This search looks for the strain along [010] under uniaxial stress at which Fe4Co3Pt (Cmmm) reaches a mean nearest-neighbour distance of 2.4997 Å, within 0.0006 Å. I ran the calculations with MACE-MPA-0 in MACE. In this setup, runs are possible only at -2, -1, 0, +1 and +2 %.

At +2 %, the first result was 2.5013 Å.
At this point the result is too high. I know that stretching a crystal usually moves its atoms apart, so the next setting to try is 0 %. It gave 2.4954 Å.
From a straight line through the last two runs I expected the target near +1.5 %. The run at +1 %, the nearest setting, gave 2.4984 Å.
This search stops without a setting that meets the tolerance. The target of 2.4997 Å falls between the results of the adjacent settings +1 % and +2 %, and neither is close enough. The best available is +1 %, which gave 2.4984 Å. A linear estimate between them places the target at about +1.4 %.

The following table gives each run I performed, in the order in which it was done.

```
strain (%)	mean nearest-neighbour distance (Å)
2	2.5013
0	2.4954
1	2.4984
```